Search over biaxial strain in the (100) plane for a wanted volume per atom of GaInSbP (Pmm2)

For GaInSbP (Pmm2), the biaxial strain in the (100) plane was sought at which the volume per atom equals 28.0 Å³, within 0.1 Å³. The answer was obtained from SevenNet-0 calculations in SevenNet 0.13.0. No runs can be made at settings other than -2.4, -1.2, 0, +1.2 and +2.4 %.

A value of 28.7 Å³ was obtained from the first run, at +2.4 %.

The run so far gave a value that is too high, and stretching a crystal usually gives it more volume. This points towards 0 %, which was run next and gave 28.0 Å³.

The tolerance is met by this value, so the search was concluded.